### Picking one crystal from copper-doped crystals by its substitution energy

Using PBEsol in the unnamed plane-wave code, candidates from 15 copper-doped crystals are calculated in turn to find a substitution energy of 5.4 eV, within 0.2 eV.

Earlier calculations give the distance to the site's neighbours of every candidate:

| candidate | crystal structure | defect | mean distance to neighbours (Å) |
|---|---|---|---|
| Cr3Rh | Pm-3n | Cu-doped, cell of 32 atoms | 2.50 |
| HfSiO4 | I4_1/amd | Cu-doped, cell of 48 atoms | 2.23 |
| ZnSnAs2 | I-42d | Cu-doped, cell of 32 atoms | 2.35 |
| Co2Si | Pnma | Cu-doped, cell of 24 atoms | 2.52 |
| In2Ag | I4/mcm | Cu-doped, cell of 24 atoms | 2.83 |
| CdO | rock salt | Cu-doped, cell of 32 atoms | 2.20 |
| GeO2 | Pbcn | Cu-doped, cell of 24 atoms | 1.94 |
| Li4TiNb3 | R-3m | Cu-doped, −1% biaxial strain in the (111) plane, cell of 32 atoms | 2.68 |
| TiAg | P4/nmm | Cu-doped, cell of 32 atoms | 2.84 |
| NbN | WC type | Cu-doped, cell of 36 atoms | 2.31 |
| La2GaIn | P4/mmm | Cu-doped, cell of 32 atoms | 3.16 |
| CdHg4Te5 | I-4m2 | Cu-doped, cell of 30 atoms | 2.55 |
| MnFeNi5Pt | Immm | Cu-doped, cell of 32 atoms | 2.48 |
| Co5NiS8 | F-43m | Cu-doped, cell of 56 atoms | 2.20 |
| MgCd5Te6 | P3m1 | Cu-doped, cell of 36 atoms | 2.57 |

Guide for the choice: in earlier results for copper-doped crystals, distance to the site's neighbours and substitution energy mostly move in opposite directions, a larger distance to the site's neighbours with a lower substitution energy.

A first calculation for Cu-doped TiAg gives 0.2 eV.

That is below the target, so the next candidate should have a smaller distance to the site's neighbours: Cu-doped ZnSnAs2, whose distance to the site's neighbours is 2.35 Å. It gives 0.7 eV.

To raise the result, the next crystal has a smaller distance to the site's neighbours: Cu-doped GeO2, at 1.94 Å. Its calculation gives 5.4 eV.

The search ends here, with this crystal as the answer.